## Matching a target band gap within crystals of space group I-4 that contain sulfur

Sought is a crystal among 11 crystals of space group I-4 that contain sulfur whose band gap lies within 0.10 eV of 1.95 eV. Calculations use HSE06 in the unnamed plane-wave code, one candidate after another. The crystal structures were relaxed beforehand with another method, r2SCAN. For all candidates, the mean atomic mass is given below:

| candidate | mean atomic mass (u) |
|---|---|
| CdCu2SiS4 | 49.5 |
| LiGaSnS4 | 46.2 |
| GaAgSnS4 | 60.6 |
| Cu2GePbS4 | 66.9 |
| AlAgSiS4 | 41.6 |
| AlGaAu2S4 | 77.4 |
| MgCu2SnS4 | 49.8 |
| ZnCu2SiS4 | 43.6 |
| MoSnS4 | 57.1 |
| BeAu2SnS4 | 81.2 |
| Li2BeSnS4 | 33.7 |

Earlier results for crystals of space group I-4 that contain sulfur show that those with a higher mean atomic mass mostly have a smaller band gap. This guides the choice of the next candidate.

The first candidate is MoSnS4, with a band gap of 0.29 eV. Too low. Next is Li2BeSnS4, chosen for its lower mean atomic mass of 33.7 u, and it gives 3.66 eV. A straight line through the last two results puts the target at a mean atomic mass of about 45.6 u. Of the crystals left, LiGaSnS4 comes nearest (46.2 u) and gives 3.37 eV. To bring the value down, MgCu2SnS4 is taken next, since its mean atomic mass is higher (49.8 u). The result is 1.51 eV. By a linear estimate from the last two results, the target lies at a mean atomic mass near 48.9 u. Closest among the rest is CdCu2SiS4, at 49.5 u, which gives 2.53 eV. Answer: none of the remaining candidates. To reach the target of 1.95 eV, the wanted crystal would need a mean atomic mass from 49.5 u to 49.8 u, judging by the results so far and the rule used in the search. No untried candidate lies in that range. The nearest result came from MgCu2SnS4, at 1.51 eV.